Mean nearest-neighbour distance of MgZn2CdTe4 (Pmm2) as a function of strain along [010] under uniaxial stress

Runs with MACE-MPA-0 in MACE 0.3.16 are used to find the strain along [010] under uniaxial stress at which MgZn2CdTe4 (Pmm2) reaches a mean nearest-neighbour distance of 2.749 Å. A deviation of up to 0.001 Å is accepted. Runs are possible only at 0, +1.5, +3 and +4.5 %.

The first run, at 0 %, gives 2.737 Å. The current value is too low. The next setting follows from physics, because stretching a crystal usually moves its atoms apart. We choose +1.5 %. It yields 2.742 Å.

A straight line through the last two runs reaches the target at about +3.6 %. The nearest available setting is +3 %. It gives 2.746 Å. A linear estimate from the last two runs points to about +4.1 %. We run at +4.5 %, the closest setting available. The result is 2.749 Å. The result lies within the tolerance. No further runs are needed.